Selection among crystals of space group R-3m by density

Among 9 crystals of space group R-3m we look for a crystal whose density is 7.8 g/cm³ to within 0.2 g/cm³. Each candidate is calculated separately with PBE, using the unnamed plane-wave code.

The mean atomic mass of each candidate is known beforehand. The values are:

| candidate | mean atomic mass (u) |
|---|---|
| Sr | 87.62 |
| WSe2 | 113.93 |
| SbSe5 | 86.10 |
| Sc2SiSe | 49.24 |
| CsAs3 | 89.42 |
| Fe | 55.84 |
| CsTa | 156.93 |
| Hf5C3 | 116.06 |
| Al3In2N5 | 38.06 |

Earlier results for crystals of space group R-3m show that those with a higher mean atomic mass mostly have a higher density. This guides the choice of candidates.

1. The first candidate is CsAs3. Its density comes out as 2.7 g/cm³.
2. Since the value falls short of the target, we turn to a crystal with a higher mean atomic mass, CsTa (156.93 u). Its result is 8.8 g/cm³.
3. The last value is too high. Choosing a lower mean atomic mass leads to Hf5C3, with a mean atomic mass of 116.06 u, which gives 11.0 g/cm³.
4. The result for Hf5C3 moved away from the target, contrary to the rule of thumb. The mean atomic mass is therefore not all that determines the result. The search continues. Since the value exceeds the target, we turn to a crystal with a lower mean atomic mass, WSe2 (113.93 u). Its result is 7.8 g/cm³.

This matches the target of 7.8 g/cm³ within the tolerance. The crystal sought has been found.